Which of 10 crystals of three elements has a Young's modulus of 196.11 GPa, within 6.00 GPa? We calculate the Young's modulus one candidate at a time with MACE-MPA-0 in MACE. Earlier calculations give the volume per atom for every candidate, as the following table shows.

| candidate | volume per atom (Å³) |
|---|---|
| Co3AgW2 (R-3m) | 13.326 |
| PtRhW6 (P4/mmm) | 15.604 |
| KBiO2 (R-3m) | 18.219 |
| TaMnP2 (P-3m1) | 14.018 |
| VNiSi4 (R-3m) | 14.125 |
| Fe3Co3Pt2 (Pmmm) | 12.748 |
| MgZn2O3 (P6_3mc) | 12.327 |
| VWN2 (P-6m2) | 9.342 |
| Mg3ZnO4 (Cmmm) | 9.759 |
| TiTaN2 (R-3m) | 10.099 |

Earlier results for crystals of three elements suggest a rule of thumb. If the volume per atom is larger, the Young's modulus is mostly lower, and this steers the search.

For Fe3Co3Pt2, the first candidate, we get 217.34 GPa.

Since the value is too high, we try Co3AgW2, which has a larger volume per atom (13.326 Å³). It gives 249.70 GPa.

For Co3AgW2, the value goes the wrong way, which shows that the volume per atom is not all that counts. We need a lower result, so we take PtRhW6, with a larger volume per atom of 15.604 Å³. The calculation gives 196.31 GPa.

That makes this crystal the one we want, and we stop here.